## Search among crystals of space group Pm for a wanted shear modulus

Of 16 crystals of space group Pm, which reaches a shear modulus of 24 GPa (tolerance 1 GPa)? Each candidate is calculated in turn with GFN1-xTB in tblite. Candidates and their mean nearest-neighbour distance from prior calculations:

| candidate | mean nearest-neighbour distance (Å) |
|---|---|
| Ga3SbN4 | 2.01 |
| In8As3P5 | 2.59 |
| AlGa5As5P | 2.46 |
| HfSi5C6 | 1.94 |
| Al8As3P5 | 2.39 |
| Si6SnC | 2.21 |
| Al4AsP2N | 2.21 |
| Ga8As3P5 | 2.45 |
| Ge6SnPb | 2.53 |
| AlGa2BiP4 | 2.44 |
| Al2Ga3InAs4P2 | 2.43 |
| Ga4SbAs2P | 2.49 |
| AlGa5As5N | 2.34 |
| AlGa2As3 | 2.45 |
| AlGa2InAsP3 | 2.42 |
| Al8GaInP10 | 2.41 |

The choice of candidate relies on earlier results for crystals of space group Pm, in which a larger mean nearest-neighbour distance mostly came with a lower shear modulus.

For AlGa2As3, calculated first, the result is 27 GPa. Since the value is above the target, AlGa5As5P follows, with its larger mean nearest-neighbour distance of 2.46 Å. It gives 29 GPa. The value for AlGa5As5P went the wrong way. The mean nearest-neighbour distance is evidently not the only factor. A larger mean nearest-neighbour distance should lower the result. Candidate Ga4SbAs2P (2.49 Å) gives 29 GPa. The result is too high. The next candidate is Ge6SnPb, with a larger mean nearest-neighbour distance of 2.53 Å. It gives 24 GPa. That matches the target within tolerance. The search ends with this crystal.